At which biaxial strain in the (001) plane does the volume per atom of Ta2O5 (C2/c) reach 11.890 Å³, within 0.010 Å³? This was determined with PBEsol calculations in SIESTA 5.4.2. Only the settings 0, +0.5, +1 and +1.5 % were accessible in the calculations.

The first run, at +1.5 %, gives 12.026 Å³. Given that stretching a crystal usually gives it more volume, and that the value so far is too high, the next setting is +1 %. It gives 11.955 Å³. Next, +0.5 % is chosen as the available setting nearest to +0.54 %, where a straight line through the last two results meets the target. It gives 11.885 Å³. With this value inside the tolerance, the search is complete.

For reference, the runs discussed above are summarized below in chronological order.

| strain (%) | volume per atom (Å³) |
|---|---|
| 1.5 | 12.026 |
| 1 | 11.955 |
| 0.5 | 11.885 |